At which biaxial strain in the (001) plane does the band gap of Ga2AsP (P-4m2) reach 0.85 eV, within 0.01 eV? We answer this with PBE calculations in VASP. The settings you can choose from are -1.6, -0.8, 0, +0.8 and +1.6 %, and nothing in between can be run.

The calculation at 0 % comes out at 0.80 eV.

We are below the target. To find out which direction helps, we run at +0.8 % as well, which gives 0.72 eV.

A linear estimate based on the last two runs points to about −0.50 %. We take the nearest available setting, −0.8 %, which gives 0.85 eV.

This lies within the tolerance of the target, so no further runs are needed.